We want to find, among 12 crystals that contain bismuth, a crystal with a maximum zone-centre phonon frequency without LO shift of 373.4 cm⁻¹, allowing 9.0 cm⁻¹ either way. The maximum zone-centre phonon frequency without LO shift is calculated one candidate after another with PET-MAD-S 1.6 in UPET 0.3.1. Earlier calculations give the volume per atom of each candidate, as listed in the table below.

```
candidate	structure	volume per atom (Å³)
LiCu4Bi2P	P4/mmm	21.07
Ca4NbBiS8	C2/m	25.30
BaLiBi	P-6m2	33.85
Bi2Sb2Te5Se	Pm	34.16
SnBi2Te2S2	I-4m2	29.79
Al2In2BiAs3	Pm	27.77
MgSnBi2	R3m	37.45
GaIn4Bi5	R3m	37.12
KBiO2	R-3m	17.39
Li3In2Bi2	C2/m	24.07
BaCdBiF	P4/nmm	26.98
Ga2InBi2P	P3m1	29.93
```

For crystals that contain bismuth, earlier results indicate that volume per atom and maximum zone-centre phonon frequency without LO shift mostly run against each other. A larger volume per atom tends to mean a smaller value of maximum zone-centre phonon frequency without LO shift, and we let this steer the search.

1. We start with MgSnBi2, for which the calculation gives 269.2 cm⁻¹.
2. The value lies below the target, so the next candidate should have a smaller volume per atom. We take Ga2InBi2P, with 29.93 Å³, and obtain 324.7 cm⁻¹.
3. A linear estimate from the last two points places the target at a volume per atom of roughly 23.33 Å³. We therefore take Li3In2Bi2 (24.07 Å³), the nearest of those left, and obtain 367.7 cm⁻¹.

We have therefore found the crystal we were looking for, after three runs in total.